### Which biaxial strain in the (11-20) plane gives SiC (P6_3mc) the minimum direct gap we want

What biaxial strain in the (11-20) plane puts the minimum direct gap of SiC (P6_3mc) at 2.87 eV? Within 0.01 eV is good enough. We try settings one by one with WC in ABINIT 10.8.3. We didn't relax the structures in this step. They'd been relaxed with r2SCAN before. We can't pick any setting we like. We can run at 0, +1, +2 and +3 %, and only there.

First run: 0 %. Result: 3.05 eV. The first run used the extreme setting. Its value came out too high. That leaves one direction. We try +2 % and get 2.94 eV.

The straight line through the last two results reaches the target near +3.3 %. So next is +3 %, the closest we have. That gives 2.87 eV. Close enough to 2.87 eV. We can stop.